For CsCl (CsCl type), we search for the share of Cs replaced by Rb that yields a lattice parameter a of 5.76 Å within 0.01 Å, running PBEsol calculations in VASP 6.6.1. Runs are available at 0, 33.3, 66.7 and 100 % and at no other settings.

The first run, at 66.7 %, gives 5.59 Å. We need a second point to find the direction, as the result is too low. At 33.3 %, the calculation yields 5.68 Å. The linear estimate from the last two runs points to about 4 %. We run the nearest available setting, 0 %, and obtain 5.76 Å. The value now falls within the tolerance, which ends the search after three runs.